How to set the pressure so that TiMnO3 (R3c) reaches a chosen lattice parameter c

The question is at which pressure the lattice parameter c of TiMnO3 (R3c) reaches 13.8122 Å, within 0.0100 Å. I answered it with r2SCAN calculations in VASP. You can't pick an arbitrary value here. Runs are possible only at 0, 2, 4 and 8 GPa.

The run at 2 GPa is the starting point, and it yields 13.7343 Å.

At this point the result is too low. The physics helps here: pressure usually shortens the lattice parameters. So 0 GPa is the sensible next step, and it returns 13.8078 Å. This is within tolerance. The answer is 0 GPa, giving 13.8078 Å, found after two runs.